The question was at which share of As replaced by P the mean nearest-neighbour distance of CoNiAs2 (Pmma) comes to 2.3003 Å, within 0.0050 Å. I answered it by calculations with LDA in CP2K 2026.2. Runs are possible only at the following settings: 0, 25, 50, 75 and 100 %.

At 100 %, the first calculation gave 2.2578 Å. 50 % was tried next, because the first run, made at the end of the range of settings, gave a value that was too low and left candidates on one side only. It gave 2.2977 Å. With this result the target is met within the tolerance, after two runs.